## Search among crystals that contain nickel for a given maximum zone-centre phonon frequency without LO shift

This entry records a search among 14 crystals that contain nickel for one with a maximum zone-centre phonon frequency without LO shift of 370 cm⁻¹, to within 7 cm⁻¹. Candidates are calculated one after another using MACE-MPA-0 in MACE. For each candidate, the mean nearest-neighbour distance is available from earlier work and is summarised here.

| candidate | structure | mean nearest-neighbour distance (Å) |
|---|---|---|
| MnFe3NiPt3 | P2/m | 2.605 |
| Ni3Ag3Sn2 | P-4m2 | 2.707 |
| Ba2NiI2Cl4 | I4/mmm | 2.635 |
| Ni4CuAg7Sn4 | Pm | 2.701 |
| CoNiCu2 | Cmmm | 2.488 |
| NiRu3 | Cmc2_1 | 2.617 |
| Ni6SiGe2 | P-62m | 2.369 |
| AlNiCuRu | P4mm | 2.502 |
| NiS | NiAs type | 2.381 |
| AlNi3Bi | P-6m2 | 2.430 |
| NiPt7Si5Ge3 | Pm | 2.428 |
| ZrNiPtSi2 | I-4m2 | 2.453 |
| Hf2NiIr | P4/mmm | 2.788 |
| ZnCdFeNi | Pmm2 | 2.608 |

The choice is guided by a trend seen in earlier results for crystals that contain nickel: where the mean nearest-neighbour distance is larger, the maximum zone-centre phonon frequency without LO shift is mostly lower. The first calculation, for AlNi3Bi, yielded 287 cm⁻¹. The value lies below the target. The next calculation was for NiS, which has a smaller mean nearest-neighbour distance (2.381 Å), and the result was 264 cm⁻¹. The rule of thumb did not hold for NiS, whose result lies further from the target. The mean nearest-neighbour distance alone is not decisive, so the search proceeds. As the value is too low, the search moved to a smaller mean nearest-neighbour distance, choosing Ni6SiGe2 (2.369 Å). The calculation gave 366 cm⁻¹. This identifies the crystal in question, and no further candidates were examined.